We have 13 crystals of space group C2/m that contain gallium and want one whose formation energy is −0.35 eV/atom, give or take 0.03 eV/atom. We calculate the formation energy for one candidate after another with PBEsol in GPAW.

Earlier calculations tell us the mean nearest-neighbour distance of all the candidates. Let us write them down.

```
candidate      mean nearest-neighbour distance (Å)
TaNbGa6                                     2.6755
Ga3Tl5                                      3.1202
AlGaSe3                                     2.4434
CaAl2Ga2                                    2.6843
NaGa8Ag                                     2.6769
Al5Ga                                       2.7966
BaScGa8                                     2.6526
Na4AlGaNi2F14                               1.9717
Hf4ZnGa6Ag                                  2.7243
Li8AlGaIn4As2                               2.7140
GaPb                                        2.9700
Al2Ga                                       2.8270
ZrTa2Ga9                                    2.6822
```

Earlier results for crystals of space group C2/m that contain gallium show that those with a larger mean nearest-neighbour distance mostly have a higher formation energy. We use that to pick which candidate to try.

1. First up is NaGa8Ag. It comes out at −0.04 eV/atom.
2. The result is above the target, so we go for a smaller mean nearest-neighbour distance. With BaScGa8, at 2.6526 Å, we get −0.36 eV/atom.

Here we find it: this is the crystal we are after.